## Tuning the mean nearest-neighbour distance of Sn2Te6C (C222) by pressure

For Sn2Te6C (C222), the pressure is varied until the mean nearest-neighbour distance comes within 0.0020 Å of 2.4676 Å, with each setting calculated in the unnamed code at the PBE level. Runs are restricted to the settings 0, 1, 2 and 3 GPa.

The initial setting is 0 GPa, for which the calculation gives 2.4950 Å. Because pressure usually brings the atoms closer together and the current value is too high, 2 GPa is chosen for the next run. It yields 2.4665 Å. This is within the tolerance around the target of 2.4676 Å, and the search is ended after two runs.